Which pressure gives WMoTe2Se2 (P3m1) a mean nearest-neighbour distance of 2.5540 Å, within 0.0008 Å? Runs with LDA in GPAW are carried out until this is settled. Each run must use one of the following settings: 0, 1.5, 3 and 4.5 GPa.

The run at 0 GPa serves as a starting point and gives 2.5709 Å.

Because the current value is too high and pressure usually brings the atoms closer together, the setting is moved accordingly. The run at 3 GPa gives 2.5596 Å.

A linear estimate from the last two runs places the target near 4.5 GPa. We therefore run at 4.5 GPa, the closest setting available, and obtain 2.5544 Å.

This agrees with the target of 2.5540 Å within the tolerance, which concludes the search after three runs.